Goal: the share of P replaced by Sb at which the lattice parameter c of ZnGeP2 (I-42d) reaches 11.21 Å, within 0.08 Å. Calculations use PET-OMat-S in UPET 0.3.1. The available settings are 0, 25, 50, 75 and 100 %. No others can be run.

Starting point: 50 %. Result: 11.71 Å. The value lies above the target. A second run at 75 % should show the direction. It gives 11.93 Å. Wrong direction. Next: 25 %, on the opposite side. Result: 11.18 Å. This is within the tolerance. The search ends here.